Target: in-plane stress of NbW3 (Cmmm) equal to −7.44 GPa, within 1.00 GPa. The biaxial strain in the (001) plane needed is found from PW91 calculations in SIESTA. Runs are possible only at the following settings: -3, -1.5, +1.5 and +3 %.

A first run at +3 % gives 11.26 GPa.

Because more stretching needs more tensile stress, and the value obtained so far is too high, the search was moved to −1.5 %. This run gave −7.30 GPa.

This is within the tolerance, and the search ends.